We wanted to find the biaxial strain in the (0001) plane at which the minimum direct gap of SrTiO3 (P6_3/mmc) came to 1.76 eV, within 0.01 eV, and answered this with PBEsol calculations in the unnamed code. Only 0, +1.2, +2.4 and +3.6 % were open to calculation, so the answer had to be chosen from among these values.

At +3.6 %, the first calculation gave 1.62 eV.

With the first run at the end of the available range and its result too low, every remaining candidate lay on one side. We took +1.2 % next and obtained 1.76 eV.

The result was close enough to 1.76 eV, within the tolerance, and the search stopped here.